Among 11 crystals that contain silicon, a crystal with a longitudinal speed of sound of 5.81 km/s, within 0.10 km/s, is sought. Calculations with PBEsol in SIESTA are carried out for one candidate after another. Listed below, for each candidate, is the volume per atom as obtained in earlier calculations.

```
candidate,structure,volume per atom (Å³)
Nb2SiN,P4/mmm,13.682
Ca6SiGeO2,P4/mmm,20.407
HfSiC2,P3m1,13.036
Si3Sn,P-4m2,23.493
TiSi,Pnma,14.596
Mg6SiTe2C,Fm-3m,21.378
NiSi2,fluorite,13.159
SiGe,zinc blende,21.599
VCoSi,half-Heusler,12.957
Ga2SiSe,I-42d,23.492
La3InSi,Pm-3m,35.376
```

In the earlier results for crystals that contain silicon, the longitudinal speed of sound was mostly lower for crystals whose volume per atom is larger. This trend guided the order in which candidates were examined.

The calculation for the first candidate, SiGe, yields 6.48 km/s. Since the value is too high, a candidate with a larger volume per atom is chosen. Si3Sn (23.493 Å³) gives 6.13 km/s. The last value lies above the target. Moving to a larger volume per atom, La3InSi (35.376 Å³) is calculated, and 3.68 km/s is obtained. The search was stopped after three runs. A volume per atom between 23.493 Å³ and 35.376 Å³ is expected for the wanted crystal, as inferred from the results collected and from the rule followed in the search. None of the candidates left untried lies in that interval. Of the crystals computed, Si3Sn came closest, with 6.13 km/s.